Calculations with LDA in GPAW are used to locate the shear strain between [110] and [001] at which the band gap of Ga2AsP (P-4m2) reaches 1.001 eV to within 0.004 eV. Runs are limited to 0, +0.75, +1.5 and +2.25 %, and no intermediate settings are available.

The first run, at 0 %, gives 1.053 eV. At the extreme setting used first, the value was too high. Settings on one side are therefore the only ones left, and +0.75 % was tried next. It gave 1.035 eV.

A straight line through the last two runs reaches the target at about +2.17 %. The nearest available setting is +2.25 %, which gives 0.965 eV. A linear estimate from the last two results places the target near +1.48 %. We therefore run at +1.5 %, the closest available setting, and obtain 1.003 eV. With 1.003 eV at +1.5 %, the target is reached, and the search stops after four runs.

The following table collects all of these runs in the sequence in which they were performed.

```
strain (%)  band gap (eV)
0                   1.053
0.75                1.035
2.25                0.965
1.5                 1.003
```